# Searching among crystals that contain aluminium for a target band gap

Which of 14 crystals that contain aluminium has a band gap of 3.763 eV, within 0.090 eV? To find out, the band gap was calculated for one candidate after another with PBE in the unnamed code. The following table shows the mean nearest-neighbour distance of each candidate, which was obtained in earlier calculations.

| candidate | structure | mean nearest-neighbour distance (Å) |
|---|---|---|
| AlGaSiO5 | Pc | 1.73 |
| Al7InAs2P6 | C2 | 2.41 |
| Al3In | Cu3Au type | 3.01 |
| TiAlCu2 | P4/mmm | 2.66 |
| Al2Ga8Sb6AsP3 | P1 | 2.52 |
| Al2Ga3Sb2As3 | R3m | 2.53 |
| AlInAs2 | Ima2 | 2.53 |
| Al2GaAs3 | Cm | 2.48 |
| Al6BiSb5 | P-4m2 | 2.71 |
| AlInCu2O4 | P-3m1 | 1.92 |
| Al3NiAg | P3m1 | 2.47 |
| Al3InN4 | P3m1 | 1.93 |
| Al3In3Bi3AsP2 | Cm | 2.55 |
| ScAlO3 | P4/mbm | 1.93 |

Previous results indicate that, for crystals that contain aluminium, those with a larger mean nearest-neighbour distance tend to have a smaller band gap. I used this to select the candidates.

For the first candidate, Al3NiAg, the band gap is 0.000 eV. As this is too low, a crystal with a smaller mean nearest-neighbour distance was needed, and AlGaSiO5, at 1.73 Å, gives 3.814 eV. As this falls within the tolerance, this crystal is the one sought, and no further crystals were examined.